Using LAMMPS with EAM, I looked for the biaxial strain in the (001) plane at which the density of AgAu3 (Cu3Au type) came to 17.244 g/cm³, allowing a deviation of 0.007 g/cm³. I was limited to runs at 0, +0.5, +1 and +1.5 %, so no intermediate settings were tried.

The first run, at +1 %, gave 17.196 g/cm³. The result so far was too low, and stretching a crystal usually lowers its density. That pointed to 0 % as the next setting, which gave 17.265 g/cm³.

A straight line through the last two runs reached the target at about +0.30 %. The nearest available setting was +0.5 %, which gave 17.231 g/cm³. No setting hit the target. The results for 0 % and +0.5 %, which are neighbours among the available settings, bracketed 17.244 g/cm³, but neither was within the tolerance. The closest was +0.5 % at 17.231 g/cm³, and a straight line between the two results reaches the target at about +0.31 %.